**Looking through crystals of two elements for the target minimum direct gap**

Which of 12 crystals of two elements reaches a minimum direct gap of 3.016 eV, within 0.200 eV? We compute candidates one by one using r2SCAN in GPAW. Before these calculations, another method, PBEsol, relaxes the crystal structures.

For guidance we list the known mean atomic mass of each candidate:

```
candidate    structure  mean atomic mass (u)
InSb          wurtzite                 118.3
Al2O3             R-3c                  20.4
Si5Ge               Pm                  35.5
CdF2          fluorite                  50.1
BaTe3          P-42_1m                 130.0
CdSe       zinc blende                  95.7
ZrO2          I4_1/amd                  41.1
ZrO2            rutile                  41.1
Ta2O5             Pmmn                  63.1
ZnS           P4_2/mnm                  48.7
MnTe         NiAs type                  91.3
SnF2            rutile                  52.2
```

Earlier results for crystals of two elements show that those with a higher mean atomic mass mostly have a smaller minimum direct gap. This guides the choice of candidates.

InSb goes first, with a minimum direct gap of 0.162 eV. Since the value is too low, we try SnF2, which has a lower mean atomic mass (52.2 u). Result: 2.896 eV. This crystal is the one the search looks for, so it stops here.